The aim is to find the pressure at which the density of MgAl2C2 (P-3m1) equals 2.968 g/cm³ to within 0.008 g/cm³. Calculations were performed with PBE in GPAW 26.7.0. The computed settings are restricted to 0, 2, 4 and 8 GPa.

At 0 GPa, the first calculation yields 2.921 g/cm³.

The value obtained so far is too low, and pressure raises the density. The search therefore moved to 4 GPa, where the result is 3.007 g/cm³.

Drawing a straight line through the last two points places the target at about 2.2 GPa. The run at 2 GPa, the nearest available setting, gives 2.965 g/cm³.

This meets the target within the tolerance, so the search terminates.

The following table lists all runs in chronological order.

```
pressure (GPa)  density (g/cm³)
0                         2.921
4                         3.007
2                         2.965
```